Strain along [001] under uniaxial stress as a means to set the volume per atom of CoNi4Si10 (Immm)

The aim here is to find the strain along [001] under uniaxial stress that gives CoNi4Si10 (Immm) a volume per atom of 13.498 Å³, within 0.008 Å³. All runs use PW91, in SIESTA. The available runs are limited to 0, +1, +2 and +3 %.

The search starts at 0 %. This gives 13.450 Å³.

The result so far is too low. Since stretching a crystal usually gives it more volume, the next setting is +1 %. It gives 13.500 Å³.

That is within the tolerance, so no further run is needed.